Finding the biaxial strain in the (001) plane that gives ThO2 (fluorite) the wanted birefringence

Target for ThO2 (fluorite): a birefringence of -0.037, within 0.004. I change the biaxial strain in the (001) plane and calculate each setting with PBEsol in VASP. Runs are possible at -2, -1, 0, +1 and +2 % and at no other setting.

The first run, at 0 %, gives 0.000.

The value is above the target. To find out which way to move, I ran +2 %, which gives -0.036. This is within tolerance, so the search ends after two runs.